Using LDA+SOC in VASP, we searched among 10 crystals of space group P3m1 for one whose density of states near the Fermi level is 0.8 states/eV per atom, allowing a deviation of 0.1 states/eV per atom, and calculated the candidates one by one. Structural relaxation had already been carried out with r2SCAN before these values were calculated.

For each candidate we already had the mean atomic mass, as shown in the following table.

| candidate | mean atomic mass (u) |
|---|---|
| TiMo2SiC4 | 39.49 |
| Ti3Cu5Mo2 | 65.32 |
| Nb4MoCN4 | 53.56 |
| TaNb4CN4 | 62.06 |
| TaMo2SiC4 | 56.12 |
| VMo2SiC4 | 39.87 |
| Ti3Ta2Cu5 | 82.32 |
| HfCuN2 | 67.51 |
| HfMo2SiC4 | 55.81 |
| HfMnN2 | 65.36 |

Within crystals of space group P3m1, earlier results show the mean atomic mass and the density of states near the Fermi level rising together for the most part, with a higher mean atomic mass mostly meaning a higher density of states near the Fermi level, and this informed the order of the search.

1. The first candidate was TiMo2SiC4, whose density of states near the Fermi level came out as 0.3 states/eV per atom.
2. As that fell short of the target, TaMo2SiC4 followed, a crystal with a higher mean atomic mass (56.12 u), and it gave 0.3 states/eV per atom.
3. This is too low, so we turned next to a crystal with a higher mean atomic mass, namely Ti3Ta2Cu5, whose mean atomic mass is 82.32 u. It gave 1.0 states/eV per atom.
4. That was higher than wanted, so the search continued with HfCuN2, which has a lower mean atomic mass at 67.51 u. Its result was 0.9 states/eV per atom.

The search therefore stopped with this crystal as the one being looked for.